This entry documents a search for the pressure at which TaO2 (P4_2/mnm) attains a mean nearest-neighbour distance of 1.9951 Å (tolerance 0.0010 Å), using rSCAN in VASP. The search is restricted to the computed settings, namely 0, 3, 6 and 9 GPa.

Starting at 0 GPa, the value obtained is 2.0031 Å.

As pressure usually brings the atoms closer together, and the value obtained so far was too high, the search continued with 3 GPa. The result was 1.9954 Å. The result is close enough to 1.9951 Å, so no further runs are needed. The search took two runs.